We now seek, among 15 point defects in crystals that contain antimony, a crystal with a defect formation energy of 1.099 eV, allowing 0.100 eV. The defect formation energy is obtained with PBEsol in VASP for one candidate after another.

We begin from the outward shift of the neighbours of the candidates, available from earlier calculations and listed below.

```
candidate    crystal structure                                                                         defect  mean outward shift of neighbours (Å)
Li6BiSb                   R-3m  Bi-on-Sb antisite, −0.5% biaxial strain in the (0001) plane, cell of 32 atoms                                   0.0
Fe4SbAs                   P4mm                     Fe vacancy (next to 4 As, 4 Fe and 1 Sb), cell of 23 atoms                                   0.0
GaB2Sb2As                 Imm2                                             B-on-Ga antisite, cell of 30 atoms                                  -0.2
Al8Sb3AsP4                 R3m                                                   Sb vacancy, cell of 31 atoms                                  -0.3
InSb                     I-4m2                                            Sb-on-In antisite, cell of 32 atoms                                   0.0
Al5InSb3As3               P3m1                                    As vacancy (next to 4 Al), cell of 35 atoms                                  -0.4
AlBSbN                     R3m                                                    B vacancy, cell of 27 atoms                                   0.2
Al2BiSb                     Pm                                     Sb vacancy (site 1 of 3), cell of 23 atoms                                  -0.3
GaInSbAs                  Pmm2                                            As-on-Sb antisite, cell of 32 atoms                                  -0.1
Ga3Sb2P                   P3m1                              Ga-on-Sb antisite (site 2 of 2), cell of 24 atoms                                  -0.1
Al5Sb2P3                 I-4m2                                                   Sb vacancy, cell of 29 atoms                                  -0.4
Sb4Se5S                      –                              Se vacancy (site 1 of 3), sheet, cell of 19 atoms                                  -0.2
Ga4SbAsP2                  I-4                                                   Sb vacancy, cell of 31 atoms                                  -0.2
Ba2BiSb2                  Immm                                                   Ba vacancy, cell of 24 atoms                                   0.0
InSb3Te6                     –                              Te vacancy (site 1 of 6), sheet, cell of 19 atoms                                   0.1
```

For point defects in crystals that contain antimony, previous results indicate that the outward shift of the neighbours and the defect formation energy tend to move in opposite directions, those with a larger outward shift of the neighbours mostly having a lower defect formation energy. We use this to pick candidates. The first candidate is the Ba vacancy in Ba2BiSb2, whose defect formation energy comes out as 3.265 eV. This is too high, so the next candidate should have a larger outward shift of the neighbours: the B vacancy in AlBSbN, with an outward shift of the neighbours of 0.2 Å. It gives -1.062 eV. By a linear estimate the target should lie at an outward shift of the neighbours of about 0.1 Å. No remaining candidate is closer than the Te vacancy in InSb3Te6, at 0.1 Å, and its result is 1.160 eV. Since the result is within the tolerance, the search has found its crystal.